Finding the biaxial strain in the (0001) plane that gives Na3LiS4 (P3m1) a chosen mean nearest-neighbour distance

At which biaxial strain in the (0001) plane does the mean nearest-neighbour distance of Na3LiS4 (P3m1) come to 2.507 Å, within 0.002 Å? This is answered with PET-OMat-S in UPET 0.3.1. Values can be obtained at -2, -1, 0, +1 and +2 %, but not in between.

Starting at 0 %, the value is 2.503 Å. The next run uses +1 % and gives 2.513 Å. This choice follows from the last result, which was too low, and from the fact that stretching a crystal usually moves its atoms apart. No setting meets the target of 2.507 Å. It lies between the results for 0 % and +1 %, which are neighbours. Both miss the tolerance. The nearest result is 2.503 Å, from 0 %. Linear interpolation puts the target at about +0.4 %.